**Which of the films that contain arsenic has the wanted electron affinity**

Among 12 films that contain arsenic, we look for one with an electron affinity of 4.65 eV, within 0.04 eV. Each candidate is calculated in turn with PBEsol in GPAW. All structures were taken after a relaxation with r2SCAN. The table lists the band gap of every candidate, taken from earlier calculations.

\begin{tabular}{lrrr}
\hline
candidate & crystal structure & film & band gap (eV) \\
\hline
GaAlAs2(100) & Pmn2\_1 & 8.0 Å & 1.101 \\
Ga2AsN(11-20) & P3m1 & 5.4 Å & 0.569 \\
Ga2In2SbAs3(010) & Cm & 8.4 Å & 0.992 \\
AlIn2As3(010) & Imm2 & 18.9 Å & 0.711 \\
GaAs(110) & zinc blende & 6.1 Å & 0.276 \\
TiRhAs(110) & half-Heusler & 4.1 Å & 0.281 \\
Ga3In2As5(010) & Cm & 8.2 Å & 1.076 \\
GaIn2SbAs2(010) & Cm & 8.6 Å & 0.953 \\
AlGa2Sb2As(11-20) & P3m1 & 6.4 Å & 0.192 \\
In2AsN(100) & Pmn2\_1 & 5.8 Å & 0.610 \\
BeSiAs2(110) & I-42d & 15.1 Å & 0.429 \\
Al2InBi2As(010) & Cm & 8.9 Å & 0.752 \\
\hline
\end{tabular}

Previous work on films that contain arsenic shows that their band gaps and electron affinities mostly move in opposite directions, which guides the selection.

Starting with Al2InBi2As(010), we obtain an electron affinity of 3.65 eV. The last value is too low. A smaller band gap points to AlGa2Sb2As(11-20), at 0.192 eV, which gives 4.63 eV. That settles the search: this crystal is the one wanted.